Which biaxial strain in the (001) plane brings the volume per atom of HfNb2Pb3O9 (Cmmm) to 13.899 Å³, within 0.040 Å³? PBEsol calculations in Quantum ESPRESSO 7.5 give the answer. Runs are possible only at -2.4, -1.2, 0, +1.2 and +2.4 %.

The first run, at 0 %, gives 13.414 Å³.

The value so far is too low. Since stretching a crystal usually gives it more volume, the next run uses +2.4 %, which gives 13.876 Å³.

The result is within tolerance, which ends the search after two runs.